## Choosing among crystals of the CsCl type by maximum zone-centre phonon frequency without LO shift

Among 14 crystals of the CsCl type, which one has a maximum zone-centre phonon frequency without LO shift of 259.20 cm⁻¹, to within 6.00 cm⁻¹? Each candidate is calculated in turn with HSE06, using the unnamed code. For each candidate the volume per atom is known from earlier work, and the values are shown below.

```
candidate  volume per atom (Å³)
AlNi                       11.7
CuPd                       13.5
VPt                        15.4
NiPt                       12.8
VMo                        14.1
CoNi                       11.5
CoW                        13.6
CoMo                       13.5
VRh                        14.1
VCo                        12.3
AgRu                       15.1
FeCo                       11.8
PtRu                       14.5
AlRu                       13.1
```

To guide the choice, we rely on earlier results for crystals of the CsCl type: where the volume per atom is larger, the maximum zone-centre phonon frequency without LO shift is mostly lower.

1. The search begins with AgRu, for which the result is 225.83 cm⁻¹.
2. To bring the value up, we pick a crystal with a smaller volume per atom: VRh, at 14.1 Å³. This gives 187.70 cm⁻¹.
3. The rule of thumb fails here: VRh lies further from the target than before. The volume per atom is not all that counts, and the search continues. Since the value is too low, we try VCo, whose volume per atom is smaller at 12.3 Å³. The result is 262.58 cm⁻¹.

That matches the target of 259.20 cm⁻¹ within the tolerance, and the search is complete after three runs.